# The strain along [100] under uniaxial stress at which TaNbP2 (Pmm2) reaches a target transverse strain

The task: find the strain along [100] under uniaxial stress at which TaNbP2 (Pmm2) has a transverse strain of 0.129 %, to within 0.030 %. We compute with LDA in VASP 6.6.1. Only -1, -0.5, +0.5 and +1 % are available as settings for the runs.

We start at -1 % and obtain 0.264 %.

We know that a crystal that is stretched in one direction usually shrinks across it. With the current value too high, this points to -0.5 %, which yields 0.132 %. With this run the target 0.129 % is met within the tolerance. The search is complete after two runs.